Which pressure brings the density of Al2CuAg2Ir (P-4m2) to 8.9 g/cm³, within 0.1 g/cm³, can be answered with PBEsol calculations in VASP, and that is what was done here. Keep in mind that the available settings are limited to 0, 4, 8, 12 and 16 GPa.

The search begins at 12 GPa, which gives 9.1 g/cm³. The value so far is too high, and since pressure raises the density, the next setting to try is 4 GPa, which gives 8.6 g/cm³. Drawing a straight line through the two most recent points puts the target near 8.8 GPa, so the next run is at 8 GPa, the closest setting available, and it yields 8.8 g/cm³. The run at 8 GPa gives 8.8 g/cm³, which satisfies the target, and the search ends after three runs.